The aim is to find, among 11 crystals of the WC type, one with an elastic constant C11 of 608.76 GPa, give or take 10.00 GPa. Candidates are calculated one by one with PBEsol in the unnamed code.

Each candidate's formation energy is available from earlier work, summarised here:

| candidate | formation energy (eV/atom) |
|---|---|
| CoRh | 0.068 |
| CuIr | 0.153 |
| RuW | 0.091 |
| MoC | -0.227 |
| CoCu | 0.156 |
| CuRh | 0.114 |
| RhW | -0.083 |
| WN | -0.279 |
| TaN | -1.333 |
| CuAg | 0.138 |
| NbN | -1.331 |

Among crystals of the WC type, a higher formation energy has mostly gone with a lower elastic constant C11 in earlier results. That is used here to pick candidates.

The search opens with TaN, and the result is 675.30 GPa.

Above target. Next is NbN, chosen for its higher formation energy (-1.331 eV/atom), and it gives 602.98 GPa.

That is a match, which ends the search after two runs.